The task is to find which of 12 crystals of space group Pm-3m that contain fluorine has a density of 4.23 g/cm³, to within 0.40 g/cm³. We work through the candidates one by one. The calculations use PBE in VASP 6.6.1.

We already know the mean atomic mass for all candidates. The table shows these values.

| candidate | mean atomic mass (u) |
|---|---|
| Sn4F | 98.77 |
| Ag3SF | 74.93 |
| Zn3CdF4 | 48.07 |
| Li3OF | 11.16 |
| TaBr3F | 87.93 |
| Mg4TlF3 | 44.82 |
| F | 19.00 |
| Li3SeF | 23.76 |
| Hf3CrF | 121.29 |
| NaOs3F | 122.54 |
| ReF4 | 52.44 |
| Mg6F | 23.55 |

The choice was guided by earlier results for crystals of space group Pm-3m that contain fluorine. In that group, those with a higher mean atomic mass mostly have a higher density.

1. We start with TaBr3F. The result is 6.65 g/cm³.
2. Since the result is too high, we look for a lower mean atomic mass. Zn3CdF4 has 48.07 u. Its result is 5.27 g/cm³.
3. A straight line through the last two results puts the target at a mean atomic mass of about 18.03 u. Of the crystals left, F comes closest, at 19.00 u. It gives 3.03 g/cm³.
4. From the last two results, a straight line suggests a mean atomic mass near 34.57 u. We take Mg4TlF3, whose mean atomic mass is 44.82 u. The result is 4.21 g/cm³.

This is within the tolerance of the target. So this is the crystal we were looking for.